To identify a crystal with a Debye temperature of 229.27 K (tolerance 10.00 K) among 13 crystals that contain vanadium, PET-OMat-S calculations were run in UPET for one candidate at a time.

The table below gives the mean nearest-neighbour distance for each candidate, as obtained in previous calculations.

```
candidate             mean nearest-neighbour distance (Å)
HfVGe2 (R-3m)                                        2.57
VCo2SiGe (Cmcm)                                      2.33
Ta3Nb2VN6 (P31m)                                     2.05
Zr2Ti2VN5 (Immm)                                     2.16
Li6VBr7Cl (I4mm)                                     2.66
TiVW (Imma)                                          2.71
HfVCo4Si4 (Cmmm)                                     2.34
TaVO4 (P-42_1m)                                      1.98
VNiSi (P-62m)                                        2.36
TaVWC2 (R3m)                                         2.12
V2Se5 (Pbam)                                         2.39
VOsSb (half-Heusler)                                 2.64
Hf3VN4 (Pm-3m)                                       2.24
```

Earlier results for crystals that contain vanadium showed that those with a larger mean nearest-neighbour distance mostly had a lower Debye temperature. This guided the choice of candidates.

The initial candidate, Hf3VN4, gave a Debye temperature of 515.96 K.

The value was above the target. A crystal with a larger mean nearest-neighbour distance, Li6VBr7Cl at 2.66 Å, was calculated next and yielded 233.35 K.

This matched the target of 229.27 K within the tolerance, so this crystal was the one being looked for.